Finding the strain along [001] under uniaxial stress that gives ZrTa2 (I4/mmm) a chosen minimum optical phonon frequency

Which strain along [001] under uniaxial stress brings the minimum optical phonon frequency of ZrTa2 (I4/mmm) to 137.3 cm⁻¹, give or take 0.4 cm⁻¹? Runs with PBEsol in VASP 6.6.1 settle it. The available runs cover -3, -1.5, 0, +1.5 and +3 % and nothing in between.

The first run, at +3 %, gives 136.0 cm⁻¹. The search began at one boundary of the settings, where the value proved too low. Moving to the only side left, it tries +1.5 % and finds 137.3 cm⁻¹. This result falls inside the tolerance, and the search stops here.